HfTi3O8 (P2): the density as a function of the biaxial strain in the (001) plane

The aim is to find the biaxial strain in the (001) plane at which HfTi3O8 (P2) has a density of 5.92 g/cm³, to within 0.01 g/cm³. Each run uses PET-OMAD-S+D3(BJ) in UPET 0.3.1. No setting other than 0, +1, +2 and +3 % is available for a run.

At 0 %, the starting point, the result is 5.98 g/cm³.
The value so far is too high. Since stretching a crystal usually lowers its density, the next setting is +1 %. It gives 5.91 g/cm³.
This meets the tolerance. The search is complete.
An interpolation between the runs places the exact value of 5.92 g/cm³ near +0.86 %.